**Finding the right biaxial strain in the (0001) plane for a target minimum direct gap in YScAl2O6 (P-3m1)**

At which biaxial strain in the (0001) plane does the minimum direct gap of YScAl2O6 (P-3m1) come to 4.08 eV, within 0.01 eV? I tried to answer this with PBEsol calculations in FLEUR. The geometries were relaxed beforehand, using PBE. I could only run the calculations at -3, -2, -1 and 0 %, so the answer has to come from those settings.

I began with 0 %, which gives 4.02 eV.
Because I had started at an extreme setting and fallen short, there was only one direction left to go. I moved to −1 % and obtained 4.08 eV.
Since this is within the tolerance, there was no need for another run.